For Sr2H2BrCl (P4mm), we look for the pressure that brings the band gap to 3.207 eV, allowing a deviation of 0.060 eV, and we do so by running PBEsol calculations in Quantum ESPRESSO. We should keep in mind that runs are possible only at 0, 4, 8, 12 and 16 GPa.

The first run, at 0 GPa, gives 3.667 eV. A value that is too high at an end of the range tells us which way to go, since settings exist on one side only. The next step is 8 GPa, and this run gives 3.054 eV. The results at 0 GPa and 8 GPa bracket the target. We therefore run at 4 GPa, between the two, and obtain 3.338 eV. The target of 3.207 eV falls between the results for 4 GPa and 8 GPa, two adjacent settings, and neither is close enough to count. We therefore report the closer one, 4 GPa, with 3.338 eV, and note that a linear estimate puts the target at about 5.8 GPa.